We seek the biaxial strain in the (001) plane at which K2AuAs (Cmcm) has a minimum direct gap of 0.96 eV (tolerance 0.01 eV). The minimum direct gap is calculated with PBEsol, using VASP. Restrict the search to -2, -1, 0, +1 and +2 %, since these are the only settings at which runs can be carried out.

At 0 % the result is 0.93 eV. This is too low, and one run does not show which way to go, so a second run is made at −2 %. It gives 0.88 eV. A straight line through the last two runs reaches the target at about +1.2 %. The nearest available setting is +1 %, which gives 0.96 eV. The result agrees with the target of 0.96 eV within the tolerance, so no further runs are needed.

The runs described above are collected in the following table, in the order they were performed.

\begin{tabular}{lr}
\hline
strain (\%) & minimum direct gap (eV) \\
\hline
0 & 0.93 \\
-2 & 0.88 \\
1 & 0.96 \\
\hline
\end{tabular}